**Biaxial strain in the (100) plane as a means of setting the density of Zr2HfN3 (Immm)**

At which biaxial strain in the (100) plane does the density of Zr2HfN3 (Immm) reach 9.44 g/cm³, within 0.02 g/cm³? This was determined by PET-OMat-S calculations in UPET 0.3.1. The available settings are limited to -1, 0, +1 and +2 %.

A first calculation at 0 % gives a value of 9.31 g/cm³. So far the value is too low. It is known that stretching a crystal usually lowers its density. The search therefore continues with -1 %, and the result is 9.43 g/cm³. This result is close enough to the target, within the stated tolerance, and the search ends at this point.